### Searching among crystals that contain calcium for a chosen formation energy

Calculations with PBEsol in GPAW are made one candidate at a time, to find which of 12 crystals that contain calcium has a formation energy of -0.82 eV/atom, within 0.10 eV/atom. Previous calculations supply the mean nearest-neighbour distance for all of the candidates, collected here.

```
candidate,structure,mean nearest-neighbour distance (Å)
CaLiPb,P-6m2,2.9899
CaAu2O4,I4_1/a,2.0850
CaZn3F8,Pm-3m,2.1948
SrCaNb2O6,Imm2,2.1047
Ca2ZrHfO6,Fm-3m,2.2122
Ca2Ge,Pnma,3.0127
CaIn2Si2,P4mm,2.7743
Ca2NbBiO6,P4/mmm,2.1936
CaCu2Bi2,P-3m1,2.7510
Ca2TiBiO6,Fm-3m,2.1393
Ca3GeN,Pm-3m,2.5810
CaSn,Cmcm,3.0623
```

A useful pattern holds for crystals that contain calcium in earlier results: a larger mean nearest-neighbour distance mostly comes with a higher formation energy. To begin, CaIn2Si2 is calculated. Its formation energy is 0.04 eV/atom. Above the target, then. Next in line is Ca3GeN, chosen for its smaller mean nearest-neighbour distance of 2.5810 Å, and it gives -0.79 eV/atom. This is the crystal the search was looking for, found after two runs.